Which of 13 crystals that contain cadmium has a transverse speed of sound of 1.582 km/s, within 0.040 km/s? We calculated the transverse speed of sound with PET-MAD-S 1.6+D3(BJ) in UPET 0.3.1, one candidate at a time.

Values of the mean nearest-neighbour distance from earlier calculations are collected for all candidates in the following table.

| candidate | mean nearest-neighbour distance (Å) |
|---|---|
| Mg3CdSe2S2 (Pm) | 2.4905 |
| V2CdO6 (Fm-3m) | 1.9316 |
| Cd6SeS5 (P3m1) | 2.5399 |
| GaCd2AgS4 (I-42m) | 2.3736 |
| CdTe (zinc blende) | 2.8196 |
| Cd4TeSe3 (P-43m) | 2.6735 |
| Cd2Hg2Te3Se (Cm) | 2.7452 |
| CdHgSeS (P3m1) | 2.5698 |
| Mg2Cd2TeSeS2 (Pm) | 2.5272 |
| AlCd2AgSe4 (I-42m) | 2.4819 |
| ZnCd2Te3 (Cm) | 2.7075 |
| AlCd2AgS4 (I-42m) | 2.3583 |
| AlCd2AgTe4 (I-42m) | 2.6889 |

The choice of candidates was guided by earlier results for crystals that contain cadmium, in which a larger mean nearest-neighbour distance mostly goes with a lower transverse speed of sound.

The calculation for AlCd2AgS4, taken first, gives 2.001 km/s.

To lower the result, we selected a crystal with a larger mean nearest-neighbour distance: AlCd2AgSe4, at 2.4819 Å. Its calculation yields 1.731 km/s.

A straight line through the two most recent results meets the target at a mean nearest-neighbour distance near 2.5501 Å. The nearest remaining candidate, Cd6SeS5 with 2.5399 Å, gives 1.681 km/s.

Fitting a straight line to the last two points, the target corresponds to a mean nearest-neighbour distance near 2.6547 Å. Cd4TeSe3, at 2.6735 Å, is the nearest candidate left and yields 1.585 km/s.

The result lies within the tolerance, and this crystal is therefore the one sought.